**Finding the biaxial strain in the (11-20) plane that brings SiC (P3m1) to a chosen density**

At which biaxial strain in the (11-20) plane does the density of SiC (P3m1) reach 3.227 g/cm³, within 0.010 g/cm³? Calculations with r2SCAN in the unnamed code answer this. Only the settings -1.5, 0, +1.5 and +3 % are available for calculation.

A first calculation at -1.5 % yields 3.304 g/cm³. The current value is too high. It is known that stretching a crystal usually lowers its density, so the search shifts to 0 % and finds 3.222 g/cm³.

This one is within the tolerance, and the search finishes. Interpolating between the runs, exactly 3.227 g/cm³ would fall at about -0.09 %.